Reaching a chosen density in Cd2SeS (P3m1) by adjusting biaxial strain in the (11-20) plane

Calculations with Stillinger-Weber in LAMMPS are used to determine the biaxial strain in the (11-20) plane at which the density of Cd2SeS (P3m1) comes to 5.103 g/cm³, within a tolerance of 0.020 g/cm³. For this question we are restricted to runs at -1.5, 0, +1.5 and +3 %.

The first run, at -1.5 %, gives 5.428 g/cm³. The result up to this point is too high. It is known that stretching a crystal usually lowers its density, so the setting has to be shifted accordingly, and with 0 % the calculation gives 5.315 g/cm³. A straight line through the last two runs reaches the target at about +2.8 %. The nearest available setting is +3 %, and there the result is 5.097 g/cm³. Since this is within the tolerance, no further runs are needed, and the search ends after three runs.